The task was to find the thickness of a film with (11-20) faces at which the minimum direct gap of MgS2 (R-3m) reached 2.309 eV, within 0.030 eV. This was determined with r2SCAN+D4 calculations in VASP. Before these calculations, all structures were relaxed with r2SCAN. The available runs covered 3.9, 5.9, 7.9 and 9.8 Å, and nothing in between or beyond.

The first run, at 5.9 Å, gave 1.737 eV. The first value was below the target. A probe at 9.8 Å was made next and yielded 1.630 eV. Reversing direction after the wrong step, a run at 3.9 Å yielded 2.312 eV. This satisfied the target value, 2.309 eV, within the tolerance. The search was stopped after three runs.